Target: a volume per atom of 27.0 Å³ for AlIn6As2P5 (R3m), with a tolerance of 0.1 Å³. We vary the biaxial strain in the (0001) plane and calculate each case with PBEsol in SIESTA. The available runs are at -1.5, 0, +1.5 and +3 % only.

The first calculation is at −1.5 %, and it gives 25.3 Å³. The value so far is too low. Since stretching a crystal usually gives it more volume, the next setting to try is 0 %, and it gives 25.9 Å³.

Fit a straight line to the last two results and the target lands at roughly +2.8 %. At +3 %, the nearest setting, we get 27.0 Å³. That is inside the tolerance. No further runs are needed.

The following table puts the runs described above side by side, in the sequence they were made.

| strain (%) | volume per atom (Å³) |
|---|---|
| −1.5 | 25.3 |
| 0 | 25.9 |
| 3 | 27.0 |